The biaxial strain in the (010) plane is varied until the volume per atom of Ga2BAs3 (Imm2) lies within 0.1 Å³ of 20.0 Å³. The volume per atom is obtained with MACE-MPA-0 in MACE 0.3.16. Only the settings -3, -2, -1 and 0 % are available for calculation.

Run 1 is at 0 % and gives 20.3 Å³.

The search has so far given a value that is too high. We used the fact that stretching a crystal usually gives it more volume to choose the next setting. That setting is -2 %. The result is 19.7 Å³.

A linear estimate gives about -1.0 %. The nearest setting that can be used is -1 %. It gives 20.0 Å³.

The target is met within the tolerance. The search ends with this run.

The table below lists all runs described above in the order in which they were made.

```
strain (%)  volume per atom (Å³)
0                           20.3
-2                          19.7
-1                          20.0
```